### Which strain along [001] under uniaxial stress gives SrTiO3 (cubic perovskite) the wanted band gap

Problem: at which strain along [001] under uniaxial stress does the band gap of SrTiO3 (cubic perovskite) reach 3.068 eV, within 0.006 eV? I answer this with G0W0@PBE calculations in ABINIT. All structures were first relaxed with PBE, and I used them as they were. For the calculations, I am limited to 0, +1, +2 and +3 %.

My first calculation is at +1 %, and the result is 3.149 eV.

This is too high, and one run does not tell me which way to go, so I try +2 %. It gives 3.109 eV.

A straight line through the last two runs reaches the target at about +3.0 %. The nearest available setting is +3 %, which gives 3.069 eV.

This is within the tolerance, so the search ends here after three runs.